Candidates are calculated one after another until one has an elastic constant C11 of 351.72 GPa, within 9.00 GPa. The pool holds 10 crystals that contain chromium. The method is PET-OMat-S in UPET.

The following table shows the formation energy for each candidate. The values come from earlier calculations.

```
candidate	structure	formation energy (eV/atom)
LaLuCrGa6	F-43m	-0.4241
Nb4Cr2C3	P-3m1	-0.2881
Hf2Ti2CrC5	R-3m	-0.6623
Cr4GaInC2	P-6m2	-0.0760
CrIr3Si4	R3	-0.4792
ZrHfCrN3	P3m1	-1.3539
Ta2Nb2CrWN6	P-6	-0.7688
ZrCrSiC	R3m	-0.3031
Cr2W2PN3	P3m1	-0.3299
Ti6CrGeC4	P-6m2	-0.6917
```

Among crystals that contain chromium, a higher formation energy mostly goes with a lower elastic constant C11. This rule comes from earlier results. It is used to pick the next candidate.

For Cr2W2PN3, the first candidate, the elastic constant C11 is 411.79 GPa.

The target is lower. Hence Cr4GaInC2 is tried, whose formation energy is higher at −0.0760 eV/atom. Its value is 248.22 GPa.

The linear estimate from the last two results is a formation energy of roughly −0.2367 eV/atom. Nb4Cr2C3, with −0.2881 eV/atom, is the closest of those left, and its result is 350.04 GPa.

This result meets the target of 351.72 GPa. The search ends with this crystal.